This entry records a search among 11 crystals of space group R-3m for a band gap of 1.3 eV, within 0.1 eV. I run PBEsol in FLEUR for one candidate at a time. I used structures relaxed with HSE06 as input for these calculations.

Each candidate is listed with its mean atomic mass, known beforehand.

| candidate | mean atomic mass (u) |
|---|---|
| GaAgO2 | 52.4 |
| AlAgSe2 | 73.2 |
| GaCuS2 | 49.3 |
| NaScO2 | 25.0 |
| LiInS2 | 46.5 |
| BaReF6 | 54.7 |
| NbAuN2 | 79.5 |
| Li4BrN | 20.3 |
| RePbF6 | 63.4 |
| LiInO2 | 38.4 |
| AlCuO2 | 30.6 |

The choice is guided by earlier results for crystals of space group R-3m, where a higher mean atomic mass has mostly come with a smaller band gap.

1. I start with Li4BrN, which gives 1.7 eV.
2. The result is too high. Next is NaScO2, whose mean atomic mass is higher at 25.0 u, and it gives 2.0 eV.
3. With NaScO2 the value went the wrong way, contrary to the rule of thumb. The mean atomic mass alone does not decide it, and I go on. To bring the value down I go to a higher mean atomic mass: LiInS2 at 46.5 u gives 1.6 eV.
4. Drawing a straight line through the two most recent results, the target corresponds to a mean atomic mass of roughly 62.6 u. Of the candidates left, RePbF6 (63.4 u) is nearest, and its result is 1.3 eV.

This crystal meets the target within the tolerance, and I stopped after four runs.